Out of 13 crystals that contain gallium, one is sought whose minimum direct gap equals 1.95 eV within 0.10 eV. The minimum direct gap is computed candidate by candidate with LDA in FLEUR. The geometries used here come from an earlier relaxation with r2SCAN.

The mean atomic mass of each candidate needs no new calculation. It is given in the table below.

```
candidate  structure  mean atomic mass (u)
GaPSe2S2          C2                 53.79
YAl2GaN4        C2/m                 33.58
GaAlN2          P3m1                 31.18
Ga4As3P         Amm2                 66.83
GaInCu2O4      P-3m1                 46.95
ScGa2InN4       P4mm                 44.41
GaAgO2          R-3m                 52.40
GaAlN2         P-4m2                 31.18
Sr2NbGaO6      Fm-3m                 43.39
YScGaN3         P3m1                 40.93
ScGaO3      P6_3/mmc                 32.54
Al3GaSb4       P-43m                 79.71
AlGaCu2O4       C2/m                 35.97
```

In crystals that contain gallium, the minimum direct gap and the mean atomic mass have mostly varied in opposite directions in earlier results. The search relies on this tendency when choosing candidates.

First, GaAlN2 (P3m1) is examined. Its minimum direct gap is 2.89 eV. This result is too high. A crystal with a higher mean atomic mass is taken next. This is GaInCu2O4, with a mean atomic mass of 46.95 u, and it gives 1.02 eV. A linear estimate from the last two results places the target near a mean atomic mass of 39.11 u. The closest remaining candidate is YScGaN3, at 40.93 u. Its result is 1.69 eV. Fitting a straight line through the last two results points to a mean atomic mass of about 38.59 u. AlGaCu2O4 is the closest candidate left, at 35.97 u, and gives 1.58 eV. With AlGaCu2O4, the value moved away from the target instead of toward it. The mean atomic mass does not account for everything. The search is continued. Since the result is too low, a candidate with a lower mean atomic mass is chosen. ScGaO3 has a mean atomic mass of 32.54 u and gives 2.98 eV. A linear estimate based on the two most recent results suggests a mean atomic mass of about 35.06 u. The nearest remaining crystal is YAl2GaN4, whose mean atomic mass is 33.58 u. It gives 1.88 eV. The candidate YAl2GaN4 gives 1.88 eV and so meets the target of 1.95 eV. In all, six runs were made.